# Finding the strain along [001] under uniaxial stress at which LaCo2B2 (I4/mmm) reaches a target c-axis Drude plasma energy

Here the strain along [001] under uniaxial stress is varied until the c-axis Drude plasma energy of LaCo2B2 (I4/mmm) comes to 4.44 eV, allowing 0.01 eV either way. Each run is a PBEsol calculation in VASP 6.6.1. Runs can be set up at 0, +1, +2 and +3 %, but not at any setting other than these.

The first run, at 0 %, gives 4.53 eV. At an end of the range, the first value was too high. There is nothing further out to try, so the search steps inward to +1 %, where the value is 4.44 eV. That counts as a match for the target, and the search is finished after two runs.